Searching crystals of three elements for a target minimum direct gap

Here 13 crystals of three elements are searched for a minimum direct gap of 1.273 eV, within 0.100 eV, with one candidate at a time calculated by vdW-DF-cx in SIESTA. The formation energy of each candidate is known from earlier calculations and is listed below.

| candidate | structure | formation energy (eV/atom) |
|---|---|---|
| Mg3ZnO4 | Pmm2 | -2.51 |
| GaInSe2 | P-6m2 | -0.53 |
| MgPbO2 | P4mm | -1.75 |
| KCdCl3 | cubic perovskite | -1.80 |
| Li4AgCl5 | I4/mmm | -1.87 |
| LuYO3 | R32 | -3.77 |
| K2MgF4 | I4/mmm | -3.32 |
| HfPbN2 | P4/nmm | -1.07 |
| BiSbO4 | Cmmm | -1.22 |
| HfNiGe | half-Heusler | -0.76 |
| ZrHfO4 | Cmmm | -3.66 |
| Ba2Br2O | Ibam | -2.86 |
| Rb3TaO8 | I-42m | -1.69 |

For crystals of three elements, earlier results indicate that the minimum direct gap is mostly smaller where the formation energy is higher. The search uses this as a guide.

The first candidate is Rb3TaO8, and its minimum direct gap comes out as 3.178 eV.

That is too high, so a crystal with a higher formation energy comes next: GaInSe2, whose formation energy is -0.53 eV/atom. It gives 0.415 eV.

A straight line through the last two results puts the target at a formation energy of about -0.89 eV/atom. Of those left, HfNiGe comes nearest (-0.76 eV/atom), and it gives 1.280 eV.

The crystal thus meets the target within the tolerance, and the search ended.